The task is to find the strain along [11-20] under uniaxial stress at which the volume per atom of MoTe2 (P6_3/mmc) reaches 25.34 Å³, within 0.03 Å³. We answer this with vdW-DF-cx calculations in SIESTA 5.4.2. Runs can only be done at the following settings: -2, -1, 0, +1 and +2 %.

The first run, at 0 %, gives 25.46 Å³. A value that is too high has to be corrected, and because stretching a crystal usually gives it more volume, the correction means going to -2 %. That run gives 25.17 Å³.

A linear estimate from the last two runs points to about -0.8 %. We take -1 %, the closest available setting, and get 25.32 Å³. With 25.32 Å³ at -1 %, we are within tolerance, so the search ends here after three runs.